## Finding the biaxial strain in the (001) plane that gives KLaSn2O6 (P4/mmm) its desired density

At which biaxial strain in the (001) plane does the density of KLaSn2O6 (P4/mmm) reach 6.067 g/cm³, within 0.006 g/cm³? Calculations with MACE-MPA-0 in MACE are used to answer this question. Within this study, a crystal can be computed at 0, +0.5, +1 and +1.5 % only.

The first run, at 0 %, gives 6.147 g/cm³. It is well established that stretching a crystal usually lowers its density. As the current result was too high, the setting +1 % was the sensible next choice, and it returned 6.063 g/cm³. With this result inside the tolerance, the search is complete after two runs.